# Selecting one of the crystals of space group I422 by its minimum direct gap

Among 8 crystals of space group I422, I looked for one with a minimum direct gap of 6.5 eV within 0.1 eV, calculating the minimum direct gap with PBEsol in VASP for one candidate at a time. The following table gives the previously calculated mean nearest-neighbour distance for each candidate.

| candidate | mean nearest-neighbour distance (Å) |
|---|---|
| SrAl2Te4 | 2.755 |
| KNaAl2Te4 | 2.844 |
| Sr2Hf2TeO5 | 2.327 |
| NaAgB2S4 | 2.116 |
| CsKH2F4 | 1.596 |
| Al2PbTe4 | 2.750 |
| NaAgB2Se4 | 2.256 |
| BaAl2Te4 | 2.769 |

I chose candidates using a trend seen in earlier results for crystals of space group I422: those with a larger mean nearest-neighbour distance mostly have a smaller minimum direct gap. The search opened with NaAgB2Se4, which yielded 1.0 eV. The value falls short of the target. I therefore chose a candidate with a smaller mean nearest-neighbour distance, namely CsKH2F4 (1.596 Å), and obtained 6.5 eV. The crystal thus meets the criterion, and the search was complete after two runs.